Which of 11 crystals that contain sulfur has an effective electron mass of 0.353 mₑ, within 0.040 mₑ? Candidates are calculated one by one with PBEsol in GPAW. Earlier calculations supply minimum direct gap for all candidates, listed below.

| candidate | structure | minimum direct gap (eV) |
|---|---|---|
| Zr3HfS8 | Pmm2 | 0.8 |
| RbInS2 | I-42d | 1.9 |
| MgCd2SeS2 | Imm2 | 1.5 |
| ScCu3S3 | R-3 | 1.1 |
| Na5InS4 | P2_1/m | 2.0 |
| LaTlS2 | R-3m | 2.3 |
| Al2Ag2SeS3 | C2 | 1.6 |
| CdPbS2 | P-4m2 | 1.3 |
| Zn5HgTe5S | Cm | 0.5 |
| MgHgS2 | R3m | 0.8 |
| TaCu3S4 | P-43m | 2.3 |

For crystals that contain sulfur, a larger minimum direct gap has mostly gone with a larger effective electron mass in earlier results. That trend steers the selection.

1. Starting point Al2Ag2SeS3, result 0.185 mₑ.
2. This lies below the target. A crystal with a larger minimum direct gap is tried next: RbInS2, at 1.9 eV. The result is 0.314 mₑ.

This crystal is the one the search was looking for.